Our aim was to find a candidate among 14 crystals that contain tellurium with a band gap within 0.10 eV of 1.00 eV. The calculations were done one crystal at a time in GPAW with HSE06@PBE. The geometries were relaxed first, using PBEsol, and then kept fixed for these calculations. The table below lists the mean atomic mass of each candidate, which we already know.

\begin{tabular}{lr}
\hline
candidate & mean atomic mass (u) \\
\hline
Mg3CdTe2SeS (Pmm2) & 69 \\
Be4TeO7 (F-43m) & 23 \\
Ba2GeTe3 (P-3m1) & 122 \\
SiTe2 (I-42d) & 94 \\
Zn2TeSe (R3m) & 84 \\
TlBiTeSe (C2/m) & 155 \\
Ge3Sn2Te3S2 (Cm) & 90 \\
KNa3Te2O6 (P-3) & 38 \\
MgCd2Te2S (I-4m2) & 89 \\
Zn3CdTe2Se2 (Pm) & 90 \\
Zn3CdTeSe3 (Cm) & 84 \\
Ga2TeS2 (I4\_1md) & 66 \\
KLaTe2 (R-3m) & 108 \\
MgCd3TeSe2S (Pm) & 85 \\
\hline
\end{tabular}

To pick candidates, we used a trend from earlier results for crystals that contain tellurium. There, a higher mean atomic mass mostly comes with a smaller band gap.

We started with KNa3Te2O6, which gives 4.73 eV.

Since this is too high, the next candidate should have a higher mean atomic mass. We chose TlBiTeSe (155 u) and got 0.48 eV.

This is too low, so next we tried a crystal with a lower mean atomic mass: Ba2GeTe3, whose mean atomic mass is 122 u. It gives 1.05 eV.

This meets the target: Ba2GeTe3 gives 1.05 eV, which is close enough to 1.00 eV. We needed three runs in total.